# Search over share of S replaced by Te for a target density of states near the Fermi level in TaS2 (single layer)

Using PBEsol in Quantum ESPRESSO, the share of S replaced by Te is varied until the density of states near the Fermi level of TaS2 (single layer) lies within 0.01 states/eV per atom of 0.52 states/eV per atom. Runs are possible at 0, 33.3, 66.7 and 83.3 % only, so the answer has to be one of these settings.

At 33.3 %, the first run yields 0.47 states/eV per atom. This is too low, and one run does not show which way to go, so a second run is made at 0 %. It gives 0.43 states/eV per atom. The wrong direction was taken, so 83.3 %, on the other side, is tried next. It yields 0.56 states/eV per atom. According to a straight line through the two latest runs, the target should be met near 58 %. The nearest setting, 66.7 %, gives 0.52 states/eV per atom. With this value inside the tolerance, the search stops after four runs.

Below, the runs are collected in the order in which they were performed.

```json
[
  {"share replaced (%)": 33.3, "DOS within 0.4 eV of the Fermi level (states/eV per atom)": 0.47},
  {"share replaced (%)": 0, "DOS within 0.4 eV of the Fermi level (states/eV per atom)": 0.43},
  {"share replaced (%)": 83.3, "DOS within 0.4 eV of the Fermi level (states/eV per atom)": 0.56},
  {"share replaced (%)": 66.7, "DOS within 0.4 eV of the Fermi level (states/eV per atom)": 0.52}
]
```